For InHg (R-3m), which share of In replaced by Zn gives a lattice parameter a of 3.6124 Å, to within 0.0030 Å? Calculations with SevenNet-0, run in SevenNet, will tell us. The set of available settings is limited to 0, 6.25, 12.5 and 25 %.

Starting at 6.25 %, we obtain 3.6507 Å. This is too high. With only one run it is not clear which way to go, so a second run is made at 0 %. It gives 3.6129 Å. As this falls within the tolerance, we stop the search, having made two runs in total.